**Strain along [0001] under uniaxial stress required for a given volume per atom of Co3Ge2 (P-6m2)**

For Co3Ge2 (P-6m2), the strain along [0001] under uniaxial stress is varied until the volume per atom equals 12.500 Å³ within 0.010 Å³. Each run uses PBEsol in VASP 6.6.1. Only the settings -1.5, -0.75, 0, +0.75 and +1.5 % are accessible to the calculations.

Starting point: 0 %, with a result of 12.455 Å³. With the result too low, the search turns to the side indicated by physics: stretching a crystal usually gives it more volume. Accordingly, +1.5 % is run next and returns 12.556 Å³. A straight line through the two latest results gives about +0.67 %. The nearest setting that can be used is +0.75 %. It gives 12.506 Å³. This is within the tolerance of the target, and the search stops after three runs.